This search goes through 14 crystals that contain boron to find one with a minimum direct gap of 1.84 eV, within 0.20 eV. The minimum direct gap is calculated for one candidate at a time, using LDA in SIESTA 5.4.2. These calculations start from structures that had already been relaxed with rev-vdW-DF2.

For each candidate the mean atomic mass is already available:

\begin{tabular}{lr}
\hline
candidate & mean atomic mass (u) \\
\hline
BN (P6\_3/mmc) & 12 \\
AlB3P2N2 (P3m1) & 19 \\
B6AsN5 (R32) & 17 \\
AlGaBN3 (P3m1) & 25 \\
AlB5P3N3 (P-6m2) & 18 \\
BN (rock salt) & 12 \\
BN (Fmm2) & 12 \\
InB7N8 (Amm2) & 19 \\
GaB5As3N3 (P-6m2) & 33 \\
BN (zinc blende) & 12 \\
B6PN5 (R32) & 14 \\
InB7N8 (Cmm2) & 19 \\
AlGa3B2N6 (Amm2) & 28 \\
AlIn3B2N6 (Amm2) & 40 \\
\hline
\end{tabular}

For crystals that contain boron, earlier results suggest that the mean atomic mass and the minimum direct gap tend to move in opposite directions: a higher mean atomic mass mostly means a smaller minimum direct gap. That guides which candidate to try.

Starting with InB7N8 (Amm2), we get 0.92 eV.

That is too low. The next candidate, B6AsN5, has a lower mean atomic mass (17 u) and gives 1.52 eV.

That is too low, so we pick a crystal with a lower mean atomic mass next: BN (P6_3/mmc), whose mean atomic mass is 12 u. It gives 3.37 eV.

The result is above the target, so we move to a higher mean atomic mass and try B6PN5, at 14 u. It gives 1.78 eV.

With 1.78 eV, B6PN5 is within range of 1.84 eV. The search needed four runs.